## Searching among crystals of space group P4/mmm that contain oxygen for a chosen density

Among 11 crystals of space group P4/mmm that contain oxygen, a crystal with a density of 6.901 g/cm³ is sought, with a tolerance of 0.080 g/cm³. Each candidate is calculated in turn, using PBE in Quantum ESPRESSO.

The table below gives the known mean atomic mass for every candidate.

| candidate | mean atomic mass (u) |
|---|---|
| In2CO | 64 |
| Li4SO | 13 |
| ScTaSn2O6 | 56 |
| SrHfAl2O6 | 42 |
| LaLuTi2O6 | 51 |
| InAgO | 80 |
| BaCo2Bi2O | 115 |
| YTaPb2O6 | 78 |
| Ca2TaTlO6 | 56 |
| TaInSn2O6 | 63 |
| La2FeCoO6 | 49 |

Among crystals of space group P4/mmm that contain oxygen, a higher mean atomic mass mostly goes with a higher density, as earlier results show. The search uses this to choose the next candidate.

TaInSn2O6 is calculated first. The result is 7.464 g/cm³. Since the result is too high, ScTaSn2O6 is chosen next for its lower mean atomic mass of 56 u. It yields 6.850 g/cm³. The result meets the target of 6.901 g/cm³ within the tolerance. This crystal is the one sought, and the search ends after two runs.